### Finding the pressure at which SrO (rock salt) reaches a wanted maximum zone-centre phonon frequency without LO shift

At which pressure does the maximum zone-centre phonon frequency without LO shift of SrO (rock salt) reach 242.76 cm⁻¹, within 3.00 cm⁻¹? We answer this with PET-OMAD-S calculations in UPET. Runs can be performed at 0, 3, 6, 9 and 12 GPa, but not at any intermediate setting.

The first calculation, at 6 GPa, yields 231.00 cm⁻¹. The result falls short of the target, and with one point the direction is unclear. At 0 GPa we obtain 194.82 cm⁻¹. A straight line through the last two runs reaches the target at about 8.0 GPa. The nearest available setting, 9 GPa, gives 241.13 cm⁻¹. This is within the tolerance, so the search ends here after three runs.